The aim here is to find the strain along [0001] under uniaxial stress that gives WSiC2 (R3m) a volume per atom of 11.54 Å³, within 0.01 Å³. I ran the calculations with PET-OMAD-S in UPET 0.3.1. Runs can be done at 0, +0.75, +1.5 and +2.25 % and at no other setting.

I started at 0 %, which gave 11.50 Å³.

The value so far is too low. Since stretching a crystal usually gives it more volume, I moved to +0.75 %, which gave 11.54 Å³. Since this lies within the tolerance, no further runs were needed. The search took two runs in total.